Finding the biaxial strain in the (0001) plane at which HgAs2O6 (P-31m) has the wanted minimum direct gap

At which biaxial strain in the (0001) plane does HgAs2O6 (P-31m) reach a minimum direct gap of 2.91 eV, within 0.02 eV? We settle this with HSE06@PBE calculations done in GPAW 26.7.0. Before these calculations, the structures had already been relaxed with PBEsol. The calculations can be done at 0, +0.75, +1.5 and +2.25 % and at no other settings.

The search begins at +0.75 %, with a result of 3.16 eV. That is too high, and one run does not tell us which way to go, so we made a second run at +1.5 %. It gives 3.04 eV. A straight line through the last two runs reaches the target at about +2.31 %. The nearest setting available is +2.25 %, and it gives 2.92 eV. The value is within the tolerance, and we stopped the search at this point, after three runs in total.

The following table gives every run from this report, listed in the order in which it was done.

```json
[
  {"strain (%)": 0.75, "minimum direct gap (eV)": 3.16},
  {"strain (%)": 1.5, "minimum direct gap (eV)": 3.04},
  {"strain (%)": 2.25, "minimum direct gap (eV)": 2.92}
]
```